# Reaching a target volume per atom in CdCu2SnSe4 (I-42m) by adjusting the share of Cu replaced by Ag

We seek the share of Cu replaced by Ag at which CdCu2SnSe4 (I-42m) has a volume per atom of 26.081 Å³, to within 0.200 Å³. The answer comes from PET-OMat-S calculations run in UPET 0.3.1. Calculations are available only at 0, 25, 50, 75 and 100 %.

The initial run is made at 0 % and gives 25.332 Å³. The first run used an extreme setting, and its value was too low. Only settings on one side therefore remain. The next run uses 50 %. It gives 27.040 Å³.

A linear estimate from the last two results points to about 22 %. The closest setting that can be used is 25 %. It yields 26.169 Å³. This result is within the tolerance. No further run is needed.